At what pressure does the band gap of ZrGeO4 (P-4m2) come to 2.827 eV, within a tolerance of 0.020 eV? Calculations with GLLB-SC in GPAW are used to find out. Before these calculations, each structure was relaxed with PBEsol. Calculations for this entry are available only at 0, 3, 6 and 12 GPa.

The opening run is made at 6 GPa and comes out at 3.019 eV. The value is too high so far, and with a single data point the direction is not yet known. The second run, at 12 GPa, comes out at 3.167 eV.

A linear estimate from the last two results puts the target near −1.8 GPa, so the next run is at 0 GPa, the closest setting available, and gives 2.836 eV. The result lies within the allowed deviation from the target, so the search ends after three runs.